Using MACE 0.3.16 with MACE-MPA-0, we search for the biaxial strain in the (001) plane that brings the density of NiGe (Pnma) to 8.09 g/cm³ within 0.01 g/cm³. Calculations are available only at -3.6, -2.4, -1.2 and 0 %.

A first calculation at 0 % yields 7.95 g/cm³. The result so far is too low. Given that stretching a crystal usually lowers its density, -2.4 % is run next and yields 8.09 g/cm³. The result lies within tolerance, so the search stops after two runs.